This section determines the thickness of a film with (10-10) faces at which InP (wurtzite) attains an electron affinity of 3.58 eV, within 0.03 eV, using HSE06@PBE calculations carried out in GPAW. The crystal structures had been relaxed beforehand with LDA. Calculations are available at 3.6, 7.1, 10.7 and 14.2 Å and at no other settings.

We begin at 3.6 Å, where the calculation yields 3.13 eV. The first run was placed at one end of the range of settings, and its result came out too low. Only settings on one side are left to try, so the search moves to 7.1 Å, which gives 3.59 eV. With this result inside the tolerance, the search stops here, having taken two runs.